## Finding the biaxial strain in the (001) plane that gives Y2Sc2AlInN6 (P2/m) a chosen band gap

In this search, the setting that changes is the biaxial strain in the (001) plane, and the goal is a band gap of 0.347 eV for Y2Sc2AlInN6 (P2/m), within 0.030 eV. All runs use PBEsol in VASP 6.6.1. The calculations can only be carried out at a fixed set of settings, namely -4.5, -3, -1.5 and 0 %.

The search opens at −3 %, with a result of 0.443 eV. The value is above the target, but from one run we cannot yet tell which way the setting should change. A second run at −4.5 % gives 0.276 eV. Here the search comes up empty. The results for −4.5 % and −3 % lie on either side of 0.347 eV, and there is no setting between them to try. Neither is within the tolerance, though −4.5 % is the closer one, with 0.276 eV. Joining the two results with a straight line gives an estimate of about −3.9 %.